### Finding the strain along [111] under uniaxial stress that gives AlSb (zinc blende) a chosen band gap

This example asks at which strain along [111] under uniaxial stress the band gap of AlSb (zinc blende) equals 0.794 eV, to within 0.030 eV. We answer it by calculations in PySCF 2.15.1 with PBEsol. The crystal structures were relaxed beforehand with PBE, a different method from the one used for these values. Calculations are available only at the following settings: -3, -2, -1 and 0 %.

Our starting point is 0 %, which gives 1.112 eV. Since the first run already sat at one end of the range of settings and its value was too high, the remaining candidates all lie on one side of it. Of these, -1 % comes next, and it gives 0.999 eV. Taking the last two runs and joining them with a straight line, we expect the target at roughly -2.8 %. The closest available setting, -3 %, gives 0.699 eV. A linear estimate from the last two runs puts the target at about -2.4 %. The nearest setting we can use is -2 %, and it gives 0.850 eV. Since -3 % and -2 % are adjacent settings and their results bracket 0.794 eV without either being close enough, no setting satisfies the target. The best we can do is -2 %, which gives 0.850 eV. A straight line through the two results crosses the target near -2.4 %.